Which of 12 crystals that contain aluminium has an effective hole mass of 0.58 mₑ, within 0.02 mₑ? We calculate the effective hole mass for one candidate at a time, with revTPSS in VASP. Earlier work gives us the band gap for all candidates. The table collects them.

```
candidate           band gap (eV)
Sc3AlInN5 (R3m)               0.9
Al3In2As3P2 (Imm2)            1.4
LaYAl2O6 (P-3m1)              3.4
GaAlN2 (P3m1)                 2.6
Al2GaN3 (I4/mmm)              2.7
AlN (zinc blende)             3.2
Al3AsP2 (P3m1)                1.3
AlGa4As5 (I-4)                1.0
NbAlPb2O6 (Fm-3m)             2.4
AlIn4P5 (I-4m2)               1.1
Al3InSbAsP2 (Pm)              0.8
Y3AlInN5 (R3m)                1.0
```

Among crystals that contain aluminium, a larger band gap mostly goes with a larger effective hole mass, as earlier results show. This guides our next pick.

1. Candidate one is Y3AlInN5. The calculation gives 0.61 mₑ.
2. We need a lower value, so we move to a smaller band gap. Sc3AlInN5 has 0.9 eV and gives 0.58 mₑ.

This crystal fits the target of 0.58 mₑ. We end the search here.